Which of 10 crystals of space group Cm has a band gap of 0.8 eV, within 0.1 eV? The band gap is calculated for one candidate at a time with PBEsol in VASP. Earlier calculations give the volume per atom of each candidate:

```
candidate,volume per atom (Å³)
Sc3Al5N8,11.66
Si13Ge3,20.50
Si5Ge11,21.79
Ga3InN4,12.32
ScAl7N8,10.89
Al3In5N8,13.38
ScGa7N8,11.72
Mg2BeS3,18.94
GaAlN2,10.92
CoPt9Ir6,14.42
```

Earlier results for crystals of space group Cm show that those with a larger volume per atom mostly have a smaller band gap. This guides the choice.

Starting with ScGa7N8 gives a band gap of 2.1 eV.

The value is above the target, so CoPt9Ir6 comes next. Its volume per atom, 14.42 Å³, is larger, and its result is 0.0 eV.

A linear estimate from the last two results gives a volume per atom of about 13.39 Å³. The closest remaining candidate is Al3In5N8 (13.38 Å³), which yields 0.8 eV.

This crystal meets the criterion, so no further candidates are checked.